Calculations with GFN1-xTB in tblite were used to determine at which biaxial strain in its plane the mean nearest-neighbour distance of ZrS2 (single layer) came to 2.556 Å, within 0.002 Å. Runs could be performed only at -2, -1, 0, +1 and +2 %.

A first run was made at 0 % and gave 2.546 Å.

The result up to this point had been too low. As stretching a crystal usually moves its atoms apart, +1 % lay on the side that should correct this, and it gave 2.555 Å.

That value was close enough to 2.556 Å, and no further runs were made. In total the search took two runs.